Aim: find which of 9 crystals that contain mercury has a minimum direct gap of 2.46 eV, within 0.07 eV. The minimum direct gap is calculated with HSE06@PBE in GPAW, one candidate at a time. The crystal structures were relaxed beforehand with PBEsol, a different method.

The candidates, with their known mean atomic mass:

| candidate | mean atomic mass (u) |
|---|---|
| Zn3CdHg2Te6 (Cm) | 122.9 |
| BeHgS2 (R3m) | 68.4 |
| CsHgBr3 (P6_3/mmc) | 114.6 |
| BeHgS2 (P6_3mc) | 68.4 |
| LiHgAs3O6 (R3) | 48.0 |
| Al2HgS4 (spinel) | 54.7 |
| MgZn2HgS4 (P3m1) | 60.5 |
| In2HgSe4 (Aem2) | 106.6 |
| Zn5HgTe5Se (P3m1) | 103.7 |

The choice uses a trend seen before in crystals that contain mercury. Crystals of this kind with a higher mean atomic mass mostly have a smaller minimum direct gap. Run 1 is for LiHgAs3O6. It gives 3.46 eV. The result is too high. Next is a crystal with a higher mean atomic mass: BeHgS2 (R3m), with 68.4 u. It gives 1.87 eV. A straight line through the last two results puts the target at a mean atomic mass of about 60.8 u. Of the candidates left, MgZn2HgS4 comes nearest with 60.5 u, and it gives 2.02 eV. Too low. So the next candidate has a lower mean atomic mass. This is Al2HgS4, at 54.7 u. Result: 2.49 eV. This is the crystal we were looking for. No further candidate is needed.